# Reaching a target minimum direct gap in Al2O3 (R-3c) by adjusting the biaxial strain in the (0001) plane

For Al2O3 (R-3c), the aim is a minimum direct gap of 8.0 eV, within 0.1 eV. The biaxial strain in the (0001) plane is varied, and each setting is calculated with HSE06@PBE in GPAW 26.7.0. The crystal structures were relaxed beforehand with PBE. No settings other than -3, -1.5, 0, +1.5 and +3 % can be run.

A first run at 0 % gives 7.7 eV. The target lies above this value. A second run at −1.5 % is needed to see which way the value moves. It returns 8.0 eV. The result lies within the tolerance. The setting −1.5 % gives 8.0 eV, which meets the target of 8.0 eV. In all, two runs were needed.